We search for the biaxial strain in the (010) plane that brings the in-plane stress of Na2CaSnO4 (C2/m) to -2.9 GPa. The tolerance is 0.3 GPa. All runs use LDA in CP2K. We can run at -1.6, -0.8, +0.8 and +1.6 %. No other settings are possible.

We start at -0.8 %. The result is -1.5 GPa. The current value is too high. The next setting follows from physics, because more stretching needs more tensile stress. We choose -1.6 %. It yields -3.0 GPa. This result meets the target. The search stops after two runs.